To find the biaxial strain in the (001) plane that gives W3Mo2 (Fmmm) an in-plane stress of 9.262 GPa within 1.000 GPa, I ran EAM calculations in LAMMPS 22 Jul 2025. Runs are possible only at -2, -1, +1 and +2 %.

At -1 %, the first run gives -5.492 GPa. The value so far is too low. Since more stretching needs more tensile stress, the next run was +2 %, which gave 9.342 GPa. This lies within the tolerance of the target, which ends the search. An interpolation between the runs places exactly 9.262 GPa at about +1.98 %.